### Tuning the density of Li2HfF6 (P-31m) by pressure

We want the pressure at which Li2HfF6 (P-31m) has a density of 5.60 g/cm³, to within 0.03 g/cm³. The runs below use PBEsol in Quantum ESPRESSO 7.5. Keep in mind that the calculations are available at 0, 3, 6 and 9 GPa and at no other settings.

Run 1 is at 9 GPa and yields 5.76 g/cm³. The current value is too high, and pressure raises the density. This points to 6 GPa as the next setting. The run gives 5.59 g/cm³. That meets the target within the tolerance, which ends the search after two runs. For reference, interpolating between the runs puts exactly 5.60 g/cm³ at about 6.18 GPa.